## Biaxial strain in the (001) plane required for a target maximum zone-centre phonon frequency without LO shift in Y2CdS4 (spinel)

The question is which biaxial strain in the (001) plane brings the maximum zone-centre phonon frequency without LO shift of Y2CdS4 (spinel) to 341.5 cm⁻¹, within 1.0 cm⁻¹. Calculations with PBEsol in the unnamed code answer it. Runs are available only at -3, -1.5, 0, +1.5 and +3 %.

At 0 % the result is 332.2 cm⁻¹. This is below the target. To find which way to go, a second run follows at -1.5 %. It gives 337.3 cm⁻¹. The last two runs, joined by a straight line, put the target near -2.7 %. The run at -3 %, the closest setting available, gives 341.6 cm⁻¹. The result lies within tolerance. Total: three runs.